At which strain along [001] under uniaxial stress does the transverse strain of SrAl4 (I4/mmm) reach -0.42 %? We allow a tolerance of 0.08 % and find the answer with PBE calculations in VASP. To answer this, we work with a short list of settings: -3, -1.5, +1.5 and +3 %. No other settings can be used for the runs.

As a starting point we choose -3 %, and the calculation gives 0.90 %.
The value so far is too high. We know that a crystal that is stretched in one direction usually shrinks across it, so the next setting should lie on the side this points to. We try -1.5 %, which gives 0.44 %.
If we draw a straight line through the last two results, it meets the target at roughly +1.3 %. We take the closest available setting, +1.5 %, and get -0.41 %.
Because this is within the tolerance, the search is finished after three runs.